How the shear strain between [100] and [001] sets the mean nearest-neighbour distance of LuYTl6 (P4/mmm)

The aim here is to find the shear strain between [100] and [001] at which LuYTl6 (P4/mmm) has a mean nearest-neighbour distance of 3.206 Å, give or take 0.004 Å, using calculations with PBEsol in GPAW 26.7.0. Only certain settings are open to the calculations here, namely 0, +1.5, +3 and +4.5 %.

A first calculation at 0 % comes out at 3.273 Å. The search began at an extreme setting, and the result came out too high. That leaves settings on one side only. Trying +1.5 % next gives 3.252 Å. Drawing a straight line through the two most recent results puts the target near +4.8 %. We run at +4.5 %, the closest setting on offer, and get 3.203 Å. That lies within the tolerance, and no further runs are needed.